The aim is to find the biaxial strain in the (100) plane at which ScTaO4 (Cmmm) has a mean nearest-neighbour distance of 1.985 Å to within 0.001 Å, using PBEsol in Quantum ESPRESSO. Only -3, -2, -1 and 0 % can be used as settings for the runs.

At 0 % the result is 1.995 Å.
Stretching a crystal usually moves its atoms apart, as is well established. With the value too high, the search moves to −1 % and obtains 1.990 Å.
Drawing a straight line through the last two results suggests about −2.0 %. The nearest setting we can use is −2 %, giving 1.985 Å.
This is close enough to 1.985 Å, and the search ends after three runs.